Target: a density of 2.1 g/cm³, within 0.2 g/cm³, from a pool of 11 crystals that contain sulfur. Each run covers one candidate, using SevenNet-l3i5 in SevenNet. Below, every candidate appears with its known mean atomic mass.

```
candidate	mean atomic mass (u)
Co3Ni3Sn4Te3S (Cm)	89
Zr2Hf2TiS10 (R-3m)	61
NaInS2 (Pna2_1)	50
NaLiS2 (P3m1)	24
La4Se3SO2 (Pmc2_1)	86
KNa2SbS4 (I-42m)	42
MgZnCd2S2O2 (Amm2)	51
ZrAgS2 (R3m)	66
Re3MoTe4S4 (R3m)	108
Na4SeS (P4/mmm)	34
Hf4Te3SO20 (Pm)	52
```

Earlier results for crystals that contain sulfur show that those with a higher mean atomic mass mostly have a higher density. This guides the choice of candidates. A first run on Re3MoTe4S4 yields 8.0 g/cm³. Above target, so we choose a lower mean atomic mass. Na4SeS (34 u) gives 2.2 g/cm³. This crystal is the one sought, so the search ends after two runs.